The substitution energy across gallium-doped crystals that contain platinum and the search for a match

Our target is a substitution energy of −1.74 eV, within 0.10 eV, among 15 gallium-doped crystals that contain platinum. Candidates are calculated one at a time with PBEsol in VASP 6.6.1. The change in volume per atom of each candidate is known from earlier calculations and is listed below.

| candidate | crystal structure | defect | change in volume (%) |
|---|---|---|---|
| Al4CuPt | R-3m | Ga-doped, cell of 24 atoms | −0.05 |
| ZrTiPt2Si2 | Pmn2_1 | Ga-doped, cell of 24 atoms | 0.70 |
| Pt2Si | I4/mmm | Ga-doped, cell of 24 atoms | 0.35 |
| In2Pt8As | P4/mmm | Ga-doped, cell of 44 atoms | −0.64 |
| ZnAlPt6 | P4/mmm | Ga-doped, cell of 32 atoms | 0.19 |
| Al6CuPt | P4/mmm | Ga-doped, cell of 32 atoms | 0.14 |
| PdPtGe | P-62m | Ga-doped, cell of 27 atoms | −0.07 |
| PtRhW6 | P4/mmm | Ga-doped, cell of 32 atoms | −0.11 |
| Pd2Pt | P-3m1 | Ga-doped, cell of 27 atoms | −0.31 |
| HgPt3 | Cu3Au type | Ga-doped, cell of 32 atoms | −0.96 |
| PtSb2 | Pa-3 | Ga-doped, cell of 24 atoms | 1.68 |
| Pt2SiGe | Pmn2_1 | Ga-doped, cell of 32 atoms | −0.35 |
| AlPtMo6 | Pm-3 | Ga-doped, cell of 32 atoms | −0.23 |
| HgPtSn | half-Heusler | Ga-doped, cell of 24 atoms | 0.86 |
| MnPt3 | Cu3Au type | Ga-doped, cell of 32 atoms | 0.12 |

For gallium-doped crystals that contain platinum, earlier results indicate that the substitution energy is mostly higher where the change in volume per atom is larger. We rely on this when choosing candidates. Calculating Ga-doped ZnAlPt6 first, we find a substitution energy of 1.07 eV. The result exceeds the target, which points to a smaller change in volume per atom. We therefore take Ga-doped HgPt3 (−0.96 %) and obtain −1.75 eV. This is within the tolerance of the target value, so this crystal is the one we were looking for, found after two runs.